**Finding the pressure that gives NbWMo2Se8 (P3m1) a set change in volume per atom**

The change in volume per atom of NbWMo2Se8 (P3m1) depends on the pressure. We look for the setting that gives −10.3 %, within 0.3 %. Each run uses PBE+D3(BJ) in GPAW. We can run the calculation only at 2, 4, 6 and 8 GPa.

The search starts at 2 GPa, with a result of −3.5 %. The first run used a setting at one end of the range and gave a value that is too high. Only settings on one side remain. The next run therefore uses 6 GPa, which gives −8.2 %. A straight line through the last two runs reaches the target at about 7.8 GPa. The nearest available setting is 8 GPa. It gives −10.1 %. This meets the target of −10.3 %. The search ends.